The exercise asked which of 12 crystals of space group Pm-3m that contain nitrogen had a Young's modulus of 155.19 GPa, within 10.00 GPa. The Young's modulus was calculated with PBE in VASP 6.6.1, one candidate at a time.

From earlier calculations, the formation energy was available for all candidates, as shown here.

| candidate | formation energy (eV/atom) |
|---|---|
| GaCd3N | 0.503 |
| YGa3N4 | -0.212 |
| TiGa3N4 | -0.302 |
| Nb3MoN4 | -0.775 |
| Zr4CN3 | -1.587 |
| Sc4C3N | -0.605 |
| Nb4C3N | -0.728 |
| Hf4C3N | -1.256 |
| Ti4C3N | -1.137 |
| Nb4CN3 | -0.907 |
| ScAl3N4 | -1.242 |
| Zr3HfN4 | -1.756 |

Earlier data on crystals of space group Pm-3m that contain nitrogen showed a higher formation energy mostly paired with a lower Young's modulus. The next candidate was chosen with this in mind. A first run was made for Hf4C3N, giving 462.15 GPa. Being too high, the result led to the choice of GaCd3N, a crystal with a higher formation energy of 0.503 eV/atom, which yielded 33.85 GPa. According to a straight line through the two latest points, the target corresponded to a formation energy near 0.005 eV/atom. We chose YGa3N4, whose formation energy of -0.212 eV/atom came closest, and obtained 248.66 GPa. The search was closed after three runs. Based on what had been computed and on the rule that steered the choice of candidates, a formation energy between -0.212 eV/atom and 0.503 eV/atom was expected for the wanted crystal. No untried candidate fell between those bounds. The result nearest to the goal was 248.66 GPa, obtained for YGa3N4.